Goal: find, among 10 platinum-doped crystals that contain oxygen, a crystal with a change in volume per atom of 0.42 %, within 0.08 %. We run r2SCAN in VASP on one candidate at a time. From earlier calculations we already know the distance to the site's neighbours for every candidate. The table lists them.

```
candidate  crystal structure                      defect  mean distance to neighbours (Å)
SrTiO3      cubic perovskite  Pt-doped, cell of 40 atoms                           1.9892
RhBO3                   R-3c  Pt-doped, cell of 40 atoms                           2.0796
ZnO              zinc blende  Pt-doped, cell of 32 atoms                           2.1733
PbTiO3                  P4mm  Pt-doped, cell of 30 atoms                           2.4504
TiO2                I4_1/amd  Pt-doped, cell of 30 atoms                           1.9976
MgO                rock salt  Pt-doped, cell of 54 atoms                           2.2359
AlCuO2              P6_3/mmc  Pt-doped, cell of 32 atoms                           1.9978
CuBiSeO               P4/nmm  Pt-doped, cell of 32 atoms                           2.8350
Al2O3                   R-3c  Pt-doped, cell of 40 atoms                           2.0865
Cu2O                   Pn-3m  Pt-doped, cell of 24 atoms                           2.0370
```

Here's a helpful pattern: among platinum-doped crystals that contain oxygen, the distance to the site's neighbours and the change in volume per atom tend to rise together. A larger distance to the site's neighbours mostly means a larger change in volume per atom.

First up is Pt-doped RhBO3: 1.27 %. Since the result is above the target, we pick Pt-doped SrTiO3 with its smaller distance to the site's neighbours of 1.9892 Å. That gives 0.39 %. So the search stops here: this crystal is the one, found after two runs.